Here we look for a biaxial strain in the (001) plane that brings the volume per atom of FeNi3 (C2/m) to 11.345 Å³. The tolerance is 0.008 Å³. The runs use revPBE in SIESTA. Pick from -0.5, 0, +0.5 and +1 %. Those are the only settings we can run.

Our first setting is 0 %. It gives 11.383 Å³.
The last value was too high. Since stretching a crystal usually gives it more volume, the right move is toward -0.5 %. The result there is 11.341 Å³.
That falls within the tolerance. We are done after two runs.
For exactly 11.345 Å³, we would need about -0.452 %, by interpolation between the runs.